**Transverse strain of CoIrSiGe (P2_1) as a function of strain along [001] under uniaxial stress**

Which strain along [001] under uniaxial stress gives CoIrSiGe (P2_1) a transverse strain of -0.742 % within 0.080 %? Calculations with PBEsol in VASP answer this. Runs are restricted to -2, -1, +1 and +2 %, with no intermediate settings possible.

The first run, at -2 %, gives 0.785 %.

The current value is too high. It is known that a crystal that is stretched in one direction usually shrinks across it. Accordingly, -1 % comes next and yields 0.382 %.

A straight line through the two latest results crosses the target at roughly +1.8 %. With +2 % as the nearest available setting, the run gives -0.718 %.

This is within the tolerance, so the search ends after three runs.